**Search over pressure for a chosen volume per atom of ScP (rock salt)**

Target for ScP (rock salt): a volume per atom of 16.52 Å³, within 0.10 Å³. I vary the pressure and calculate each setting with MACE-MPA-0 in MACE. Runs are possible at 0, 4, 8 and 16 GPa only, so I have to work with those points.

The first setting I try is 0 GPa. Result: 18.74 Å³. The value so far is too high. Since pressure lowers the volume per atom, I moved to 4 GPa, which gives 18.05 Å³. A straight line through the last two runs reaches the target at about 12.9 GPa. The nearest available setting is 16 GPa, which gives 16.57 Å³. That is within the tolerance, so I stop here after three runs.